### Determination of the strain along [1-100] under uniaxial stress that yields a target mean nearest-neighbour distance in TaW2MoN4 (P3m1)

Using VASP at the PBEsol level, we search for the strain along [1-100] under uniaxial stress at which the mean nearest-neighbour distance of TaW2MoN4 (P3m1) equals 2.135 Å within 0.001 Å. The available runs are restricted to settings of -3.6, -2.4, -1.2 and 0 %.

An initial calculation at 0 % yields 2.160 Å. The current value is too high. As stretching a crystal usually moves its atoms apart, the appropriate next setting is -1.2 %, for which the calculation returned 2.152 Å. From a linear estimate through the last two points, the target is expected near -3.8 %. We therefore run at -3.6 %, the closest available setting, and obtain 2.136 Å. This falls within the tolerance, and the search is accordingly concluded.